At which thickness of a film with (101) faces does the mean nearest-neighbour distance of CuO (P4_2/mmc) come to 1.8917 Å, within 0.0020 Å? Calculations with PBE in SIESTA are used to answer this. Runs can be performed at 5, 7.6, 10.1 and 12.6 Å, and at no other setting.

The search starts at 12.6 Å, with a result of 1.9196 Å. The first run used the extreme setting at one end of the available range, and its value was already too high. Only settings on one side of it could therefore bring the value down, and the next run used 7.6 Å, which gave 1.8921 Å. This is within the tolerance, and the search was stopped after two runs.